Here's the question. At what biaxial strain in the (0001) plane does the minimum direct gap of CuI (P3m1) reach 3.05 eV, within 0.01 eV? We answer it with GLLB-SC calculations in GPAW. One thing to know: the crystal structures came from an earlier relaxation with r2SCAN+D3(BJ). Runs are possible at -2, -1, 0, +1 and +2 %. That's the full list.

The first run is at +1 %, and it gives 3.18 eV. That's too high. One run doesn't tell us which way to go. So we try +2 % next. It gives 3.22 eV. Draw a straight line through the last two runs. It hits the target at about −2.3 %. The nearest setting we can use is −2 %. There we get 2.94 eV.

Put a straight line through those two points. The target sits at roughly −0.4 %. We run 0 %, the nearest setting, and get 3.12 eV. A linear estimate from the last two runs says about −0.8 %. Closest available is −1 %. It gives 3.05 eV. So the answer is −1 %, with 3.05 eV. We needed five runs to get there.